# MgZn2O3 (Cm): mean nearest-neighbour distance as a function of share of Zn replaced by Cd

For MgZn2O3 (Cm), the share of Zn replaced by Cd was sought at which the mean nearest-neighbour distance equalled 2.061 Å to within 0.008 Å. The mean nearest-neighbour distance was calculated with PBE+D3 using SIESTA. Only the settings 0, 25, 50, 75 and 100 % were accessible to the calculations.

The first run, at 0 %, gave 1.988 Å.

Since the first run already lay at an end of the range and fell below the target, the remaining choices lay on a single side. The search moved to 25 %, where the result was 2.006 Å.

Although the previous step moved towards the target, it fell short, and a run at 75 % followed. The result was 2.044 Å.

From a linear estimate based on the last two runs, the target was expected at about 97 %. The next run, at 100 %, gave 2.083 Å.

No available setting met the tolerance. The target, 2.061 Å, fell between the results at 75 % and 100 %, and of these 75 % came nearest, giving 2.044 Å. Linear interpolation between them suggested a setting of about 86 %.